Searching films that contain tungsten for a target surface energy

Using r2SCAN in the unnamed plane-wave code, the surface energy is calculated candidate by candidate until one of the 12 films that contain tungsten comes within 0.090 J/m² of 2.281 J/m².

Earlier calculations give the mean nearest-neighbour distance for every candidate, as listed here.

| candidate | crystal structure | film | mean nearest-neighbour distance (Å) |
|---|---|---|---|
| W2SiGe(11-20) | P-6m2 | 6.3 Å | 2.526 |
| WO2(110) | P4_2/mnm | 14.0 Å | 1.954 |
| Al5W(10-10) | P6_322 | 12.8 Å | 2.677 |
| W2MoSi6(001) | C2/m | 17.9 Å | 2.551 |
| Pt3W(100) | I4/mmm | 7.8 Å | 2.629 |
| ZrWC2(11-20) | P-6m2 | 9.3 Å | 2.136 |
| Ta2WCN2(010) | Amm2 | 17.5 Å | 2.178 |
| W5Mo2(100) | Fmmm | 7.9 Å | 2.564 |
| NbWO4(010) | Cmmm | 10.6 Å | 1.957 |
| CuWO4(001) | P2/c | 5.0 Å | 1.794 |
| VW3Si6Ge2(100) | C2/m | 11.8 Å | 2.544 |
| WGe(001) | P2_13 | 7.5 Å | 2.524 |

Among films that contain tungsten, a larger mean nearest-neighbour distance has mostly gone with a higher surface energy in earlier results, and the search uses this as a guide.

Starting with W2SiGe(11-20), the calculation gives 1.700 J/m². With the result too low, Al5W(10-10) follows, having a larger mean nearest-neighbour distance of 2.677 Å. It gives 2.220 J/m². With this result, the search has found its crystal.